The question here is what strain along [11-20] under uniaxial stress brings the volume per atom of Zn8TeS7 (P3m1) to 20.277 Å³, to within 0.020 Å³. Calculations with PBEsol in VASP 6.6.1 answer it. For this check, the available settings are -1.2, 0, +1.2 and +2.4 %, so the answer has to come from one of those.

First run at −1.2 %: 20.137 Å³. Stretching a crystal usually gives it more volume. Given that the value is too low, +1.2 % is the sensible next setting, and it gives 20.335 Å³.

A straight line through the last two runs reaches the target at about +0.5 %. The nearest available setting is 0 %, which gives 20.235 Å³. This search ends without a match. The target, 20.277 Å³, falls between the results for the neighbouring settings 0 % and +1.2 %, and neither is close enough. 0 % comes nearest, with 20.235 Å³. A linear estimate puts the target at roughly +0.5 %.